Sought here is the strain along [001] under uniaxial stress that gives Ga5InAs3P3 (Pm) a minimum direct gap of 2.10 eV within 0.01 eV. The values come from PBE0@PBE in GPAW 26.7.0. Structures used here were relaxed beforehand with PBEsol. At settings other than 0, +1, +2 and +3 %, no runs can be done.

A first calculation at +2 % returns 2.03 eV.

With the value below target and no direction yet known, a run at +1 % follows and yields 2.10 eV.

This falls within the tolerance, so the search for 2.10 eV ends with two runs.